Finding the share of Ge replaced by Sn at which SiGe3O8 (C2/m) reaches a target band gap

This section seeks the share of Ge replaced by Sn that brings the band gap of SiGe3O8 (C2/m) to 1.18 eV, within 0.04 eV. The calculations are done with PBEsol+D3 in SIESTA. Within this work, runs are possible at 0, 33.3, 66.7 and 100 % and at no other settings.

At 33.3 %, the first run yields 1.40 eV. The value is too high. Which way to move is not yet known from one run, so 66.7 % is tried next and gives 1.16 eV. Since this result is close enough to the target of 1.18 eV, the search ends. Between the runs, interpolation places exactly 1.18 eV at about 63.9 %.